Finding the strain along [110] under uniaxial stress that gives SiSn3 (P-4m2) the wanted mean nearest-neighbour distance

We want the strain along [110] under uniaxial stress at which SiSn3 (P-4m2) has a mean nearest-neighbour distance of 2.683 Å, to within 0.001 Å. To find it we run MS2 in VASP at several settings. Calculations can be done at -0.8, 0, +0.8 and +1.6 %, and at no other setting.

A first calculation at 0 % yields 2.679 Å. The current result is too low. It helps to recall that stretching a crystal usually moves its atoms apart. Following that, we moved to +0.8 %, with a result of 2.682 Å. That is close enough to 2.683 Å to count, so the search ends after two runs.